### Setting the pressure for a given lattice parameter c of Sr2ZrTiO6 (Pmm2)

This page records a search for the pressure that gives Sr2ZrTiO6 (Pmm2) a lattice parameter c of 4.0241 Å, within 0.0050 Å. All runs were made with PBEsol in VASP. Runs can be performed at the following settings only: 0, 2, 4, 6 and 8 GPa.

The search is started at 6 GPa, where 4.0458 Å results.

It is known that pressure usually shortens the lattice parameters. With the current value too high, the search was therefore moved to 8 GPa, which gave 4.0273 Å.

Since the tolerance is satisfied, the search stops at this point, after two runs.